Target: a band gap of 1.096 eV for Ba4Sn5PbO15 (P4/mmm), within 0.007 eV. To get there, the shear strain between [100] and [001] is changed and each run is calculated in VASP 6.6.1 with LDA. The available settings are 0, +2.25, +4.5 and +6.75 %, and no others can be run.

First run at 0 %: 1.242 eV. First run used the outermost setting, and the value was too high. That leaves settings on one side only. Next: +4.5 %, which gives 1.177 eV. Not yet at the target, though the trend is right. At +6.75 % the result is 1.093 eV. Target reached, and the search ends after three runs.